The search ran over 10 films that contain germanium, looking for a work function of 4.32 eV within 0.03 eV. Candidates were calculated one after another with PBE in GPAW. Earlier calculations had already given us the mean nearest-neighbour distance of all the candidates. They are listed here.

<table>
<tr><th>candidate</th><th>crystal structure</th><th>film</th><th>mean nearest-neighbour distance (Å)</th></tr>
<tr><td>SiGeC(11-20)</td><td>P3m1</td><td>6.7 Å</td><td>1.923</td></tr>
<tr><td>NiPtSiGe(110)</td><td>P4mm</td><td>4.8 Å</td><td>2.440</td></tr>
<tr><td>TiNbGe4(110)</td><td>F222</td><td>8.7 Å</td><td>2.608</td></tr>
<tr><td>W3Si4Ge2(100)</td><td>Fmm2</td><td>4.6 Å</td><td>2.560</td></tr>
<tr><td>GeAs(100)</td><td>I4mm</td><td>5.6 Å</td><td>2.497</td></tr>
<tr><td>ZrGe(10-10)</td><td>–</td><td>10 Å, Ge at the surface</td><td>2.731</td></tr>
<tr><td>Ni2PtGe3(010)</td><td>–</td><td>10 Å, Pt at the surface</td><td>2.405</td></tr>
<tr><td>NiPd2IrGe2(001)</td><td>P-4m2</td><td>12.9 Å</td><td>2.497</td></tr>
<tr><td>GePb(110)</td><td>zinc blende</td><td>11.4 Å</td><td>2.777</td></tr>
<tr><td>TiSiGe(110)</td><td>F222</td><td>8.5 Å</td><td>2.548</td></tr>
</table>

Earlier work on films that contain germanium had shown that a larger mean nearest-neighbour distance mostly meant a smaller work function, so we chose accordingly.

First up was NiPd2IrGe2(001). Its work function was 4.62 eV.

To bring the value down, the next pick had a larger mean nearest-neighbour distance. It was ZrGe(10-10), whose mean nearest-neighbour distance was 2.731 Å, and the result was 4.32 eV.

This was the crystal we wanted, so we stopped there.